Which of 10 crystals of three elements has a maximum zone-centre phonon frequency without LO shift of 669 cm⁻¹ within 20 cm⁻¹ is determined by SevenNet-0+D3(BJ) calculations in SevenNet 0.13.0, one candidate at a time.

Earlier calculations provide the mean nearest-neighbour distances below for the candidates.

| candidate | structure | mean nearest-neighbour distance (Å) |
|---|---|---|
| CaZnCl4 | P2/m | 2.5104 |
| Ru4SiGe3 | R3 | 2.4331 |
| Ti2N2O | I4/mmm | 1.8945 |
| Hf3SeS5 | Cm | 2.5355 |
| TaSbBr8 | P2/m | 2.5672 |
| TiSiO4 | F222 | 1.6896 |
| CdSe3C | R-3c | 2.0453 |
| LiBiO3 | R-3c | 1.9501 |
| ZrHfO4 | I4_1/a | 2.0607 |
| Hf3Se2S4 | P-3m1 | 2.5651 |

Earlier results for crystals of three elements show that those with a larger mean nearest-neighbour distance mostly have a lower maximum zone-centre phonon frequency without LO shift, which guides the choice. Hf3Se2S4 comes first and gives 331 cm⁻¹. Too low, so we move to a smaller mean nearest-neighbour distance: ZrHfO4, with 2.0607 Å, gives 683 cm⁻¹. This lies within tolerance, so this crystal is the one sought.